This memo sets out a search for the biaxial strain in the (010) plane giving Ni2Cu3AgSn2 (Amm2) a mean nearest-neighbour distance of 2.623 Å within 0.003 Å, using PET-MAD-S 1.6 calculations in UPET 0.3.1. Calculations can only be run at the following settings: -3, -1.5, 0, +1.5 and +3 %.

The first run, at 0 %, gives 2.601 Å. Because stretching a crystal usually moves its atoms apart, a value that is too low points towards +1.5 %. That setting is run next and yields 2.612 Å. On a linear estimate the target lies at roughly +3.0 %, so the next run was at +3 %. It gives 2.624 Å. The result is within tolerance of the target of 2.623 Å, and the search closes here.